The task is to find the pressure at which RbPbI2Br (P4/mmm) has a volume per atom of 42.13 Å³. A result within 0.30 Å³ counts. We use PBE+D3 in CP2K 2026.2. The available settings are 0, 1, 2 and 3 GPa. No values in between can be computed here.

We start at 0 GPa. The result is 47.42 Å³. We are too high at the moment. Recall that pressure lowers the volume per atom. This points us to 1 GPa, which gives 45.32 Å³.

We moved toward the target but stopped short. The next run is at 3 GPa, further on. The result is 42.26 Å³. That meets the tolerance. No further runs are needed.